### Finding the shear strain between [110] and [001] that gives Zn5TeSe4 (I-4m2) the wanted minimum direct gap

At which shear strain between [110] and [001] does Zn5TeSe4 (I-4m2) have a minimum direct gap of 0.977 eV? We accept a deviation of 0.005 eV. The calculations use PBEsol in ABINIT. Pick the setting from this list: 0, +1.5, +3 and +4.5 %. Other values cannot be run.

Run 1 is at 0 %. We get 0.990 eV.

The result of the first run, at an end setting, is too high. This leaves settings on one side only. So +1.5 % is the next choice. It gives 0.977 eV.

That meets the target of 0.977 eV. No more runs are needed.